Using VASP 6.6.1 and r2SCAN, we sought the biaxial strain in the (0001) plane at which the volume per atom of Ca5ZnO6 (P-6m2) comes to 16.43 Å³, with a tolerance of 0.05 Å³. Runs are available only at -1.5, 0, +1.5 and +3 %.

The run at 0 % comes first and gives 15.74 Å³. Because stretching a crystal usually gives it more volume, a result that is too low points to +1.5 %. That run gives 16.09 Å³. From a straight line through the last two runs, the estimate is +3.0 %. The run at +3 %, nearest to it, gives 16.45 Å³. The result is within tolerance, which ends the search after three runs.